This search goes through 12 crystals that contain phosphorus looking for a band gap of 1.1 eV, within 0.1 eV. We run HSE06 in VASP on one candidate at a time. For the geometry, we relied on structures relaxed earlier with r2SCAN. Here is the mean atomic mass of each candidate, which we already know:

```
candidate,mean atomic mass (u)
AlB2PN2 (P3m1),18
Al2Ga2SbAs2P (Aem2),62
AlGa3P4 (P3m1),45
AlGaIn4P6 (P3m1),62
In5AsP4 (R3m),77
CdPbP2 (P-4m2),95
Al3As2P (I-4m2),44
Nb3AsP2 (C2),69
GaB2PN2 (P3m1),25
CdHgAs2P2 (C222),87
Ga6SbAs2P3 (Cm),65
Al6SbAs3P2 (Cm),48
```

Previous calculations on crystals that contain phosphorus show a pattern: where the mean atomic mass is higher, the band gap is mostly smaller. This steers our choice. The search opens with AlGa3P4. Its band gap is 2.2 eV. To bring the value down to the target, we chose a crystal with a higher mean atomic mass, namely In5AsP4 at 77 u. The result is 1.1 eV. That matches the target of 1.1 eV, so this crystal is our answer and the search is done.